**Search over biaxial strain in the (0001) plane for a wanted mean nearest-neighbour distance in Ba3Nb2ZnO9 (P-3m1)**

Which biaxial strain in the (0001) plane brings the mean nearest-neighbour distance of Ba3Nb2ZnO9 (P-3m1) to 2.1737 Å within 0.0020 Å? PET-OMat-S runs in UPET 0.3.1 decide it. Choice of setting is restricted to -2.4, -1.2, 0, +1.2 and +2.4 %.

Beginning at 0 %: 2.1972 Å.

The value is too high. Since stretching a crystal usually moves its atoms apart, the next setting is -2.4 %, which gives 2.1736 Å. This is within tolerance, and the search ends after two runs.